# Finding a crystal with a target electron affinity among films that contain germanium

The task is to find which of 11 films that contain germanium reaches an electron affinity of 5.726 eV ±0.070 eV. Candidates are run one by one with PBE in the unnamed plane-wave code.

Each candidate's mean nearest-neighbour distance, from earlier calculations:

| candidate | crystal structure | film | mean nearest-neighbour distance (Å) |
|---|---|---|---|
| ZrGeTe4(110) | Cmc2_1 | 11.6 Å | 2.7458 |
| SiGe2Pb(010) | Cm | 4.2 Å | 2.4875 |
| ZrGeO4(010) | Cmmm | 13.5 Å | 1.9467 |
| Ge3N4(0001) | P6_3/m | 4.7 Å | 1.8035 |
| GeSnO4(001) | P2_1/c | 5.1 Å | 1.8577 |
| ZnGeN2(11-20) | R3m | 4.8 Å | 1.8421 |
| Si2GeO6(001) | – | 8 Å, Ge at the surface | 1.7725 |
| Ge3C(11-20) | P-6m2 | 9.1 Å | 2.1180 |
| BaLi2GeS4(100) | I-42m | 13.4 Å | 2.4123 |
| MgGeN2(11-20) | P3m1 | 4.9 Å | 1.8625 |
| Si2GeC(110) | Pmc2_1 | 15.1 Å | 2.0083 |

Among films that contain germanium, those with a larger mean nearest-neighbour distance have mostly had a smaller electron affinity in earlier results. That guides which candidate to try.

I started with ZrGeTe4(110). Its electron affinity comes out as 4.256 eV. Too low. A smaller mean nearest-neighbour distance should help, so the next candidate is Ge3C(11-20), with a mean nearest-neighbour distance of 2.1180 Å. It gives 4.324 eV. As the value fell short of the target, Ge3N4(0001), whose mean nearest-neighbour distance is smaller at 1.8035 Å, was calculated next and gave 5.712 eV. That is the one, so no further candidates need to be checked.